The target was a bulk modulus of 53.59 GPa, within 0.70 GPa, for BaSe (rock salt), to be reached by choosing the share of Ba replaced by Pb. The calculations were done with PBEsol in VASP. Only 0, 25, 75 and 100 % were available as settings for the runs.

The starting point was 25 %, where the value came out as 42.41 GPa. The result lay below the target, and a second point was needed to find the direction. At 100 % the value was 53.75 GPa. Since this lay within the tolerance, the search was complete. An interpolation between the results placed exactly 53.59 GPa at about 98.9 %.